SrCaRu2O6 (I-42m): adjusting the strain along [100] under uniaxial stress to match a given density

We want the strain along [100] under uniaxial stress that brings the density of SrCaRu2O6 (I-42m) to 5.989 g/cm³, with a tolerance of 0.004 g/cm³. To find it, we run calculations with r2SCAN in VASP 6.6.1 at several settings. For this exercise, a calculation can be done at -2, -1, 0, +1 and +2 %, but not in between or beyond these values.

The first run, at +2 %, gives 5.944 g/cm³. The current value is too low, and stretching a crystal usually lowers its density. Both together point to 0 % as the next setting. Running it gives 5.987 g/cm³. This meets the target of 5.989 g/cm³ within the tolerance, which took two runs in all.